Our question: which of 8 crystals of space group Cm that contain nitrogen has a mean nearest-neighbour distance of 1.91 Å, within 0.01 Å? We calculate the mean nearest-neighbour distance for one candidate at a time, with PET-MAD-S 1.6 in UPET 0.3.1.

We already know the mean atomic mass for every candidate. Here it is:

| candidate | mean atomic mass (u) |
|---|---|
| Hf2NbVN4 | 69.6 |
| ScAl3N4 | 22.7 |
| AlGa3P2N2 | 40.8 |
| YAl3In4N8 | 46.3 |
| AlIn3P2N2 | 57.7 |
| VW2CN2 | 76.4 |
| ScAlGa4N6 | 36.2 |
| GaIn2Sb3N6 | 62.4 |

In earlier results for crystals of space group Cm that contain nitrogen, mean atomic mass and mean nearest-neighbour distance mostly rise together. So we pick candidates by their mean atomic mass.

1. First up: AlGa3P2N2. We get a mean nearest-neighbour distance of 2.05 Å.
2. Above the target, so the next candidate should have a lower mean atomic mass. ScAl3N4, at 22.7 u, gives 1.91 Å.

This crystal is the one we were looking for.